**Crystals that contain nitrogen screened for a target effective hole mass**

Among 13 crystals that contain nitrogen, which one has an effective hole mass of 0.61 mₑ, within 0.02 mₑ? To answer this, we calculate the effective hole mass with PW91 in SIESTA 5.4.2, one candidate after another. The geometries were not relaxed with the same method. They had been relaxed with PBEsol in advance.

We begin with known results. Earlier calculations provide the band gap of each candidate, as listed below.

| candidate | structure | band gap (eV) |
|---|---|---|
| Sc2Al3Ga2N7 | Cm | 2.1 |
| AlB2PN2 | P3m1 | 0.8 |
| ScAlN2 | R-3m | 0.7 |
| Si3N4 | P31c | 4.6 |
| SiGe4SnN8 | R3m | 1.5 |
| Sc2AlInN4 | R3m | 1.0 |
| Sc4AlInN6 | C2/m | 0.9 |
| Sr3AsN | Pnma | 0.7 |
| Al5GaN6 | P3m1 | 3.6 |
| YSc2InN4 | Cmme | 0.7 |
| Ga2InN3 | P3m1 | 0.4 |
| SiGe3Sn2N8 | Cm | 1.1 |
| YScAlN3 | C2/m | 0.4 |

We draw on earlier results for crystals that contain nitrogen. In these, a larger band gap usually comes with a larger effective hole mass. The search is guided accordingly.

The starting candidate is SiGe4SnN8. The value obtained is 0.73 mₑ. The result lies above the target. We therefore turn to a crystal with a smaller band gap: Sc2AlInN4, at 1.0 eV. Its value is 0.61 mₑ. With this result the target is met. The search ends here.